Finding a crystal with a set maximum gap near the Fermi level among point defects in crystals that contain bismuth

This search covers 12 point defects in crystals that contain bismuth and looks for a maximum gap near the Fermi level of 2.524 eV within 0.090 eV, using r2SCAN as implemented in VASP 6.6.1 for one candidate after another. The table below lists the distance to the site's neighbours of each candidate, taken from earlier calculations.

```
candidate	crystal structure	defect	mean distance to neighbours (Å)
Li2Mg2BiAs	P-4m2	In-doped, cell of 24 atoms	3.11
Al3BiSbAs	P3m1	Ga-doped, cell of 24 atoms	2.60
Al4Bi2O9	Pbam	Cd-doped, cell of 30 atoms	2.26
InAg2BiS4	Pmn2_1	6.25% Cl	2.86
CaMg2Bi2	P-3m1	Sb-doped, cell of 30 atoms	3.06
Bi2TeO2	I4/mmm	Se-doped, cell of 25 atoms	3.71
LaFe2BiO6	R3	Ni-doped, cell of 30 atoms	2.02
Ca2Mg4Bi3As	P3m1	8.33% In	3.27
Ga2BiSe4	P4/nnc	Al-doped, cell of 28 atoms	2.41
BiSb3Te2Se4	–	Br-doped, sheet, cell of 20 atoms	3.24
BiVO4	I4_1/amd	Nb-doped, cell of 36 atoms	1.84
ScBiO3	R3c	Pb-doped, cell of 30 atoms	2.34
```

Among point defects in crystals that contain bismuth, a larger distance to the site's neighbours mostly goes with a smaller maximum gap near the Fermi level, according to earlier results. This tells us where to look first.

We begin with In-doped Li2Mg2BiAs and obtain 0.256 eV.

To bring the value up we choose a smaller distance to the site's neighbours: Nb-doped BiVO4 has 1.84 Å and gives 2.573 eV.

The result lies within the tolerance, so this crystal is the one we wanted.